**Finding the share of S replaced by O at which VWMo2S8 (Cm) reaches a chosen mean nearest-neighbour distance**

Using the unnamed code and PBE+D3(BJ), we search for the share of S replaced by O at which VWMo2S8 (Cm) reaches a mean nearest-neighbour distance of 2.068 Å within 0.010 Å. Calculations are available only at the following settings: 0, 25, 62.5, 87.5 and 100 %.

To start, we try 87.5 %, which gives 2.031 Å.

Because the result is too low and one run gives no direction, we add a run at 100 %, which yields 2.000 Å.

Fitting a straight line to the last two results puts the target at roughly 73 %. Running at 62.5 %, the nearest setting, gives 2.093 Å.

The settings 62.5 % and 87.5 % are neighbours, and the target of 2.068 Å lies between their results, yet neither result is close enough. The nearer one is 62.5 %, with 2.093 Å. A straight line between the two results reaches the target at about 73 %.

The table below lists every run described above, in the order in which it was made.

<table>
<tr><th>share replaced (%)</th><th>mean nearest-neighbour distance (Å)</th></tr>
<tr><td>87.5</td><td>2.031</td></tr>
<tr><td>100</td><td>2.000</td></tr>
<tr><td>62.5</td><td>2.093</td></tr>
</table>